Search among films that contain oxygen for a given band gap

The question is which of 14 films that contain oxygen reaches a band gap of 3.2 eV, within 0.2 eV. Each candidate is calculated in turn, with r2SCAN in the unnamed code. The candidates and their mean nearest-neighbour distance, as known from earlier calculations, are as follows.

| candidate | crystal structure | film | mean nearest-neighbour distance (Å) |
|---|---|---|---|
| Al2O3(11-20) | R-3 | 7.2 Å | 1.80 |
| LaYO3(11-20) | P-3m1 | 7.5 Å | 2.24 |
| HfSnO4(100) | Cmmm | 6.8 Å | 2.00 |
| ScTaO4(100) | Cmmm | 10.0 Å | 1.93 |
| SnSiO4(100) | I-4 | 7.9 Å | 1.67 |
| Ba3IrO6(010) | – | 12 Å, O at the surface | 2.14 |
| CdSn2O3(100) | C2/m | 9.1 Å | 2.13 |
| HfGeO4(101) | I4_1/a | 4.4 Å | 1.79 |
| LiNbO3(001) | C2/c | 19.6 Å | 1.90 |
| In2O3(11-20) | R-3c | 5.5 Å | 2.08 |
| PaSO(110) | half-Heusler | 8.4 Å | 2.29 |
| Gd2O3(11-20) | – | 7 Å, Gd at the surface | 2.20 |
| GaCuO2(10-10) | R-3m | 5.1 Å | 1.81 |
| SrMoO4(001) | I4_1/a | 12.2 Å | 1.90 |

Earlier data on films that contain oxygen: mean nearest-neighbour distance and band gap mostly move in opposite directions. So a larger mean nearest-neighbour distance points to a smaller band gap. This guides the selection.

First candidate: PaSO(110). Its band gap comes out at 0.0 eV.

The result is too low. Next is a crystal with a smaller mean nearest-neighbour distance: LiNbO3(001), with 1.90 Å. It gives 3.2 eV.

This is the crystal we were looking for. No further candidate is needed.